Our aim is to find the thickness of a film with (010) faces at which MgGeN2 (Pna2_1) has a band gap of 4.27 eV, within 0.01 eV. To this end we carry out a series of PBE0@PBE calculations in GPAW. The starting point for these calculations was a set of structures already relaxed with PBEsol. We should keep in mind that runs are possible only at 6.6, 10, 13.3 and 16.6 Å.

The first run, at 10 Å, gives 4.15 eV. This is too low, and a single run does not tell us which way to move, so we make a second run at 6.6 Å. It gives 4.00 eV. The direction was wrong, so we move to the other side, to 13.3 Å, and find 4.23 eV. The direction was right and the step too short, so we continue to 16.6 Å and find 4.27 eV. That falls within the tolerance, so no further runs are needed, and the search is complete after four runs.

To summarise the procedure, the table lists every run described so far, in the sequence in which it was performed.

```
thickness (Å),band gap (eV)
10,4.15
6.6,4.00
13.3,4.23
16.6,4.27
```